Calculations with LDA in VASP are used to find at which biaxial strain in the (001) plane the mean nearest-neighbour distance of Nb4AsP3 (C2) comes to 2.4831 Å, within 0.0050 Å. Runs are possible only at -3, -2, -1 and 0 %.

At 0 %, the first run gives 2.5155 Å.
So far the value is too high. We know that stretching a crystal usually moves its atoms apart. The search therefore moves to -1 % and obtains 2.4960 Å.
From a straight line through the last two points, the target lies at about -1.7 %. The run at -2 % gives 2.4722 Å.
No available setting meets the target. The results for the neighbouring settings -2 % and -1 % bracket 2.4831 Å, but both lie outside the tolerance. -2 % comes closest, at 2.4722 Å. Between the two, a straight line gives about -1.5 %.